## Finding the biaxial strain in the (001) plane at which MgSiO3 (Cmcm) reaches a target volume per atom

The aim is to find the biaxial strain in the (001) plane at which MgSiO3 (Cmcm) has a volume per atom of 7.894 Å³, within 0.030 Å³. Each run is an r2SCAN calculation in VASP. The choice of setting is restricted to -3, -2, -1 and 0 %.

The first run, at 0 %, gives 8.104 Å³. Stretching a crystal usually gives it more volume. With the value too high, -1 % is the next setting, and it yields 7.974 Å³.

A straight line through the last two runs reaches the target at about -1.6 %. The nearest available setting is -2 %, which gives 7.847 Å³. No setting meets the tolerance. -2 % and -1 % are neighbours and bracket the target of 7.894 Å³, but neither result is close enough. The closest is -2 %, with 7.847 Å³. Linear interpolation between the two reaches 7.894 Å³ at about -1.6 %.